# Search of crystals of space group C2 that contain tellurium for a wanted band gap

The question is which of 14 crystals of space group C2 that contain tellurium has a band gap of 1.21 eV, within 0.05 eV. The band gap is calculated with PBEsol in GPAW, one candidate at a time. Each candidate's mean atomic mass is already available and listed here.

```json
[
  {"candidate": "Ga2Ag2TeSe3", "mean atomic mass (u)": 89.96},
  {"candidate": "Zn2BeHgTe4", "mean atomic mass (u)": 106.35},
  {"candidate": "AlGaCdTe2S2", "mean atomic mass (u)": 75.49},
  {"candidate": "KInP2Te7", "mean atomic mass (u)": 100.82},
  {"candidate": "AlInCdTe2S2", "mean atomic mass (u)": 81.93},
  {"candidate": "CdSn2TeSe2", "mean atomic mass (u)": 105.90},
  {"candidate": "In2Ag2TeSe3", "mean atomic mass (u)": 101.24},
  {"candidate": "Al2CdTe2Se2", "mean atomic mass (u)": 82.79},
  {"candidate": "CuAgHgSnTe4", "mean atomic mass (u)": 125.14},
  {"candidate": "Sn2Pb4TeSeS4", "mean atomic mass (u)": 116.75},
  {"candidate": "Al2Ag2TeSe3", "mean atomic mass (u)": 79.28},
  {"candidate": "MgZn4CdTe6", "mean atomic mass (u)": 96.99},
  {"candidate": "GaAg2BTe2Se2", "mean atomic mass (u)": 88.68},
  {"candidate": "LaY3Te4O4", "mean atomic mass (u)": 81.67}
]
```

For crystals of space group C2 that contain tellurium, earlier results suggest that a higher mean atomic mass usually comes with a smaller band gap, so the choice follows that trend.

I began with CuAgHgSnTe4 and got a band gap of 0.00 eV.

With the last result too low, MgZn4CdTe6 follows (mean atomic mass 96.99 u, which is lower), and it gives 1.23 eV.

It falls within the tolerance, so the crystal has been found.